I searched for the biaxial strain in the (001) plane at which the mean nearest-neighbour distance of TiO2 (I4_1/amd) is 1.9422 Å, give or take 0.0030 Å, using PET-OMAD-S in UPET 0.3.1. The setup allows runs at -2.4, -1.2, 0, +1.2 and +2.4 %, but not at any other setting.

I started at 0 %, which gave 1.9264 Å. With the current value too low, and given that stretching a crystal usually moves its atoms apart, the sensible next step was +2.4 %. It produced 1.9579 Å. Drawing a straight line through the last two results puts the target near +1.2 %, so I went to the closest setting, +1.2 %, and got 1.9428 Å. Since that falls inside the tolerance, no further runs were needed. In total it took three runs.

In case it helps, the table below has each of these runs, in the order they were made.

| strain (%) | mean nearest-neighbour distance (Å) |
|---|---|
| 0 | 1.9264 |
| 2.4 | 1.9579 |
| 1.2 | 1.9428 |